Dependence of the volume per atom of NaCoO2 (R-3m) on the strain along [1-100] under uniaxial stress and choice of a working point

At which strain along [1-100] under uniaxial stress does the volume per atom of NaCoO2 (R-3m) reach 9.252 Å³, within 0.008 Å³? This is answered by calculations with PET-MAD-S 1.6+D3(BJ) in UPET. Calculations are available only at the following settings: 0, +1, +2 and +3 %.

At 0 %, the starting point, the calculation gives 9.156 Å³. The present result is too low, and stretching a crystal usually gives it more volume. This points to +1 % as the next setting. There the value comes out at 9.204 Å³. A linear estimate from the last two points puts the target near +2.0 %, so the run is made at +2 %, the closest setting available, and gives 9.255 Å³. This value satisfies the tolerance, so the protocol stops at this point.